**Screening films with (11-20) faces for a crystal with a given surface energy**

We search among 8 films with (11-20) faces for a crystal with a surface energy of 1.01 J/m², within 0.08 J/m². We calculate the surface energy for one candidate at a time with PET-OMat-S in UPET. The following table collects the mean nearest-neighbour distance of each candidate as obtained in earlier calculations.

| candidate | crystal structure | film | mean nearest-neighbour distance (Å) |
|---|---|---|---|
| Pb5SeS4(11-20) | R-3m | 8.4 Å | 2.773 |
| GaBN2(11-20) | R3m | 4.3 Å | 1.592 |
| ZrHf3N4(11-20) | R-3m | 6.4 Å | 2.135 |
| CaZrPN(11-20) | R3m | 5.3 Å | 2.265 |
| TiMoCS(11-20) | P-6m2 | 6.4 Å | 2.128 |
| Ti3NbN4(11-20) | R-3m | 7.4 Å | 2.037 |
| AuGe2SbTe5(11-20) | P3m1 | 6.5 Å | 2.751 |
| In4As2PN(11-20) | R3m | 6.1 Å | 2.442 |

The choice of candidates follows a trend seen in earlier results for films with (11-20) faces. In these, a larger mean nearest-neighbour distance usually comes with a lower surface energy.

For TiMoCS(11-20), the first candidate, the calculation gives 1.63 J/m².

The value exceeds the target. We therefore choose CaZrPN(11-20), whose mean nearest-neighbour distance is larger at 2.265 Å, and obtain 1.03 J/m².

The value matches the target of 1.01 J/m² within the tolerance, so this crystal ends the search after two runs.